The formation energy of crystals that contain calcium and the search for a target value

For 9 crystals that contain calcium, a formation energy of -0.93 eV/atom is sought, within 0.10 eV/atom. One candidate at a time is calculated, using PBEsol in SIESTA 5.4.2.

Earlier calculations give the following values of volume per atom for the candidates.

```
candidate            volume per atom (Å³)
BaCaNb2O6 (P4/mmm)                 13.135
CaC2 (C2/m)                        15.625
Ca3VAs2C (P-6m2)                   21.693
K2CaSiO4 (I-42m)                   15.949
KCaHfNbO6 (F-43m)                  13.080
Ca2CuCl2O2 (I4/mmm)                15.663
Ca2Cu2AsP (P-6m2)                  18.727
Ca3Cd2Hg (P-3m1)                   25.349
CaCuPbO4 (I4mm)                    12.138
```

For crystals that contain calcium, earlier results indicate that volume per atom and formation energy mostly rise together. The candidates are chosen with this in mind.

The search begins with Ca3Cd2Hg. It gives -0.46 eV/atom.

Too high a value is found. Next comes Ca3VAs2C, whose volume per atom is smaller, at 21.693 Å³. The result is -0.31 eV/atom.

Against the rule of thumb, Ca3VAs2C led away from the target. Clearly, the volume per atom does not decide everything. Further candidates are tried. Since the value was above the target, the search moved to a smaller volume per atom with Ca2Cu2AsP, at 18.727 Å³, which gave -0.86 eV/atom.

The crystal sought has therefore been found.